**Search among phosphorus-doped crystals for a wanted substitution energy**

We searched 12 phosphorus-doped crystals for one with a substitution energy of 2.345 eV, within 0.200 eV, calculating the substitution energy of each candidate in turn with PBE in VASP 6.6.1. The change in volume per atom of each candidate was already known from earlier calculations and is listed below.

```
candidate   crystal structure                                                             defect  change in volume (%)
Al2CS                     R3m  P-doped, −2% biaxial strain in the (0001) plane, cell of 28 atoms                  0.87
CaN2                   I4/mmm                                          P-doped, cell of 24 atoms                  4.66
Hf3CN2                  P-3m1                                          P-doped, cell of 24 atoms                  3.60
CuAgAs2Te2             Pmn2_1                                          P-doped, cell of 24 atoms                 -2.91
CsLaS2                   R-3m                                          P-doped, cell of 28 atoms                  0.64
AlB4Sb5                   R3m                                          P-doped, cell of 30 atoms                 -3.12
NaLiFe2As2               P4mm                                          P-doped, cell of 24 atoms                 -1.48
Si8Ge3Sn                 P3m1                                          P-doped, cell of 36 atoms                 -0.14
TaNbO5                   P2/m                                          P-doped, cell of 28 atoms                  3.96
Si5GeC6                  P3m1                                          P-doped, cell of 48 atoms                  2.47
ZnBeS2                   P3m1  P-doped, −3% biaxial strain in the (0001) plane, cell of 36 atoms                  0.40
TaSiC2                 P6_3mc                                          P-doped, cell of 32 atoms                  2.88
```

The choice of the next candidate followed earlier results for phosphorus-doped crystals, in which a larger change in volume per atom was mostly accompanied by a higher substitution energy.

The calculation for the first candidate, P-doped CuAgAs2Te2, gave 0.375 eV. That was too low, so a crystal with a larger change in volume per atom came next: P-doped Si8Ge3Sn, whose change in volume per atom was -0.14 %. It gave 0.440 eV. The value fell short of the target, so the search turned to a crystal with a larger change in volume per atom, P-doped Si5GeC6 at 2.47 %. The result was 2.382 eV. That result matched 2.345 eV within the tolerance, so the search stopped after three runs.